**Finding the strain along [0001] under uniaxial stress that gives GeSn (wurtzite) a chosen volume per atom**

For GeSn (wurtzite), which strain along [0001] under uniaxial stress gives a volume per atom of 29.15 Å³, within 0.05 Å³? We answer this with calculations in VASP, using r2SCAN. A run may be requested at -2.4, -1.2, 0, +1.2 and +2.4 %, but not at any other setting.

At 0 %, the starting point, the result is 28.76 Å³.

The current value is too low. It is known that stretching a crystal usually gives it more volume, so the appropriate next step is +1.2 %, for which the value is 29.00 Å³.

A linear estimate from the last two runs puts the target at roughly +1.9 %. We therefore run at +2.4 %, the closest available setting, and obtain 29.25 Å³.

No available setting meets the tolerance. The neighbouring settings +1.2 % and +2.4 % give results on either side of 29.15 Å³, and the closest is +2.4 %, at 29.25 Å³. Interpolating linearly between them, the target would be reached at roughly +1.9 %.

Below, the runs just described are listed in the order in which they took place.

| strain (%) | volume per atom (Å³) |
|---|---|
| 0 | 28.76 |
| 1.2 | 29.00 |
| 2.4 | 29.25 |